Target: a lattice parameter c of 12.03 Å for LaAgO2 (P6_3/mmc), within 0.03 Å. Calculations with PBE in the unnamed code search over pressure. Available settings for runs: 0, 5, 10 and 20 GPa, and none in between.

Starting at 0 GPa gives 12.36 Å. It is known that pressure usually shortens the lattice parameters. With the current value too high, the next setting is 10 GPa, giving 12.11 Å. The step helped but fell short. A run further on, at 20 GPa, yields 11.96 Å. No setting meets the target of 12.03 Å. It lies between the results of the neighbouring settings 10 GPa and 20 GPa, but neither is within tolerance. The closest is 20 GPa, at 11.96 Å. A straight line between the two results reaches the target at about 15.3 GPa.